### Maximum zone-centre phonon frequency without LO shift across crystals of space group R-3

Among 11 crystals of space group R-3, I searched for one with a maximum zone-centre phonon frequency without LO shift of 239 cm⁻¹, within 20 cm⁻¹. The calculations used SevenNet-l3i5+D3(BJ) in SevenNet, one candidate per run.

This table lists the known mean atomic mass of every candidate.

| candidate | mean atomic mass (u) |
|---|---|
| LuAl3O6 | 35.2 |
| Ba2Hf7Se16 | 111.5 |
| Na2NbSbO6 | 35.7 |
| LaTaPb2O6 | 83.0 |
| ScInO3 | 41.6 |
| Ba2Zr2Ti3O12 | 41.7 |
| Li2TaNbO6 | 38.4 |
| La2ScAlO6 | 44.6 |
| Li8GeO6 | 14.9 |
| Ba2Hf7S16 | 81.5 |
| GaInO3 | 46.5 |

Among crystals of space group R-3, a higher mean atomic mass mostly goes with a lower maximum zone-centre phonon frequency without LO shift. That is what earlier results show. It guided my choice here.

The search began with ScInO3. That gives 609 cm⁻¹.

The result is above the target. I moved to a crystal with a higher mean atomic mass, Ba2Hf7S16 with 81.5 u. It comes out at 393 cm⁻¹.

The linear estimate from the last two results points to a mean atomic mass near 109.9 u. The closest remaining candidate is Ba2Hf7Se16, with 111.5 u. Its result is 235 cm⁻¹.

So this is the crystal that meets 239 cm⁻¹.